### Finding the thickness of a film with (11-20) faces that gives BeO (wurtzite) a target minimum direct gap

Runs with SCAN in VASP 6.6.1 are used to find the thickness of a film with (11-20) faces at which the minimum direct gap of BeO (wurtzite) equals 6.835 eV within 0.006 eV. The geometries come from an earlier relaxation with PBEsol. Calculations are available only at the following settings: 5.4, 8.1, 10.8 and 13.5 Å.

The first run, at 8.1 Å, gives 6.751 eV.

Since the result is too low and one run cannot tell the direction, a second run follows at 13.5 Å. It gives 6.833 eV.

This lies within the tolerance of the target, so the search ends after two runs.